### Selecting among crystals of two elements by minimum direct gap

The question is which of 9 crystals of two elements has a minimum direct gap of 9.298 eV, within 0.200 eV. The minimum direct gap is calculated for one candidate at a time, with r2SCAN0 in the unnamed plane-wave code. The structures used here were not relaxed with the same method. Their relaxation had been done with PBEsol.

For every candidate, the mean atomic mass is known beforehand. The following table gives it.

```json
[
  {"candidate": "InAs (zinc blende)", "mean atomic mass (u)": 95},
  {"candidate": "GaAs (zinc blende)", "mean atomic mass (u)": 72},
  {"candidate": "Al2O3 (R-3c)", "mean atomic mass (u)": 20},
  {"candidate": "Lu2O3 (R-3c)", "mean atomic mass (u)": 80},
  {"candidate": "AlP (zinc blende)", "mean atomic mass (u)": 29},
  {"candidate": "In2O3 (R-3c)", "mean atomic mass (u)": 56},
  {"candidate": "AlAs (zinc blende)", "mean atomic mass (u)": 51},
  {"candidate": "Y2O3 (R-3c)", "mean atomic mass (u)": 45},
  {"candidate": "Ga2O3 (R-3c)", "mean atomic mass (u)": 37}
]
```

Earlier results for crystals of two elements help here. In them, mean atomic mass and minimum direct gap mostly move in opposite directions. The choice of candidate follows from this.

The first crystal tried is AlP. The result is 5.278 eV.

This is below the target. A lower mean atomic mass should help. Al2O3 has a mean atomic mass of 20 u, and its result is 9.330 eV.

The value meets the target of 9.298 eV. The search ends with this crystal.